## Search over pressure for the wanted lattice parameter b of Co2CuBiO4 (C2/m)

For Co2CuBiO4 (C2/m), we are looking for the pressure that gives a lattice parameter b of 2.87 Å within 0.01 Å. Each run is a PBEsol calculation in the unnamed plane-wave code. For now, the set of settings we can run is limited to 0, 5, 10, 15 and 20 GPa.

The first run, at 0 GPa, gives 2.93 Å.

So far the result is too high. Since pressure usually shortens the lattice parameters, we moved to 10 GPa next, and that gave 2.89 Å.

A linear estimate from the last two runs points to about 15.0 GPa. The nearest available setting is 15 GPa, and it gives 2.87 Å.

This is close enough to the target of 2.87 Å, and we stop after three runs.

The table below lists every run described above, in the order in which it was done.

| pressure (GPa) | b (Å) |
|---|---|
| 0 | 2.93 |
| 10 | 2.89 |
| 15 | 2.87 |